The question is at which biaxial strain in the (001) plane the volume per atom of Si2GeC (Pmn2_1) reaches 14.814 Å³, within 0.020 Å³. We answer it with PBE calculations in GPAW 26.7.0. For this question, the choice is limited to -2.25, -1.5, -0.75 and 0 %, since those are the only settings at which runs are possible.

The first run, at 0 %, gives 15.207 Å³.
At this point the result is too high. It is known that stretching a crystal usually gives it more volume. Following that, the next run uses -0.75 %, and the value there is 15.068 Å³.
A straight line through the last two runs reaches the target at about -2.12 %. The nearest available setting is -2.25 %, which gives 14.806 Å³.
That result is close enough to the target, and the search ends.